Which of 13 films that contain gallium has an electron affinity of 4.625 eV, to within 0.040 eV? Each candidate is calculated in turn with PBE in VASP 6.6.1. For reference, the table below lists the band gap of every candidate from previous calculations.

```
candidate,crystal structure,film,band gap (eV)
GaIn3N4(010),Cm,7.0 Å,0.649
GaInBAs3(11-20),P3m1,5.9 Å,0.196
Ga3InP4(11-20),P3m1,5.9 Å,1.141
MgAlGaO4(11-20),R3m,6.3 Å,2.462
Ga2CS(11-20),R3m,3.5 Å,1.521
GaInAsP(100),Pmn2_1,4.1 Å,1.734
ScGaN2(11-20),P3m1,8.4 Å,1.773
Ga3InSb4(11-20),R3m,8.9 Å,0.575
Al5GaAs6(10-10),P31m,6.1 Å,0.917
Ga5SbAs4(11-20),R3m,4.1 Å,1.349
ScAlGaN3(001),–,"13 Å, Ga at the surface",0.408
Ga5InAs3P3(10-10),P31m,12.0 Å,1.262
Ga3As2P(010),Imm2,12.0 Å,1.048
```

Among films that contain gallium, a larger band gap has mostly gone with a smaller electron affinity in earlier results. The search uses this to pick the next candidate.

The first calculation, for Ga3InP4(11-20), gives an electron affinity of 4.443 eV. Too low, so Ga3As2P(010) is chosen next for its smaller band gap of 1.048 eV. Its result is 3.937 eV. Contrary to the rule of thumb, Ga3As2P(010) takes the value further from the target. Evidently the band gap is not the only factor. As the result is too low, the search moves to a smaller band gap, choosing GaInBAs3(11-20) (0.196 eV). This gives 4.612 eV. This is the crystal that matches 4.625 eV, so the search finishes here.